A search over share of Ru replaced by Ir for a target lattice parameter c in RuO2 (rutile)

For RuO2 (rutile), we look for the share of Ru replaced by Ir that gives a lattice parameter c of 3.1178 Å, accepting a deviation of 0.0030 Å. The runs are done with Quantum ESPRESSO 7.5 at the vdW-DF3-opt2 level. Keep in mind that calculations are possible at 0, 25, 50, 75 and 100 % and at no other settings.

We begin with 75 %, which yields 3.1654 Å.

This is too high, and one point alone does not tell us which way to move. The second run, at 25 %, gives 3.1364 Å.

Since the last step moved toward the target but fell short, we continue in the same direction to 0 %, which yields 3.1173 Å.

The target is reached within the tolerance after three runs, and the search is complete.

Below, the runs described in this section are listed in the order in which they were done.

\begin{tabular}{lr}
\hline
share replaced (\%) & c (Å) \\
\hline
75 & 3.1654 \\
25 & 3.1364 \\
0 & 3.1173 \\
\hline
\end{tabular}